The task: find, among 12 crystals of space group C2/m that contain nitrogen, a crystal whose bulk modulus is 195.67 GPa within 2.00 GPa. We run MACE-MPA-0+D3(BJ) in MACE 0.3.16, one candidate at a time.

For each candidate, the volume per atom is already known from earlier calculations, as listed here.

```
candidate	volume per atom (Å³)
Y2InN3	13.808
YSc2N3	12.357
Sc4AlInN6	10.947
YScIn2N4	12.709
YSc9Ga2N12	11.215
Sc2AlGa2N5	10.042
Y2Sc2AlN5	11.963
YSc2In3N6	12.513
Y2Sc9GaN12	11.648
Sc5InN6	11.383
Sc3GaIn2N6	11.462
Sc3Ga2InN6	11.002
```

Earlier results for crystals of space group C2/m that contain nitrogen show that those with a larger volume per atom mostly have a lower bulk modulus. We use this to choose the next candidate. The first calculation, for Sc4AlInN6, gives a bulk modulus of 218.58 GPa. Too high, which points to a larger volume per atom. Y2Sc2AlN5, at 11.963 Å³, gives 184.87 GPa. A linear estimate through the last two points suggests a volume per atom near 11.637 Å³. Y2Sc9GaN12, with 11.648 Å³, is the nearest candidate left, and it gives 191.32 GPa. Drawing a line through the last two points, the target sits near a volume per atom of 11.436 Å³. Sc3GaIn2N6 comes closest with 11.462 Å³ and gives 196.87 GPa. That matches the target 195.67 GPa within the tolerance, so this is the crystal we wanted.